**Screening crystals of space group I4/mmm that contain chlorine for a given density**

We search 12 crystals of space group I4/mmm that contain chlorine for a density of 2.57 g/cm³, allowing 0.20 g/cm³. The density of each candidate is computed separately with PBE in VASP 6.6.1. For every candidate, the mean atomic mass is known beforehand and given below.

```
candidate  mean atomic mass (u)
Al2SiCl2                  30.59
Mg2Cl                     28.02
HCl                       18.23
GeCl3                     44.75
Na3TlCl4                  51.89
Fe3Cl                     50.75
AgCl                      71.66
Mg3Cl                     27.09
Pd2Cl                     82.76
SiSb2Cl2                  68.50
PdCl4                     49.64
Rb3Cl                     72.96
```

In earlier results for crystals of space group I4/mmm that contain chlorine, the mean atomic mass and the density mostly rose together, with a higher mean atomic mass matching a higher density. This informs which candidate comes next.

The calculation for Mg3Cl, the first candidate, yields a density of 1.88 g/cm³. Too low. The next choice is Al2SiCl2, whose mean atomic mass of 30.59 u is higher, and its result is 2.55 g/cm³. That meets the target of 2.57 g/cm³ within the tolerance. The search ends here, after two runs.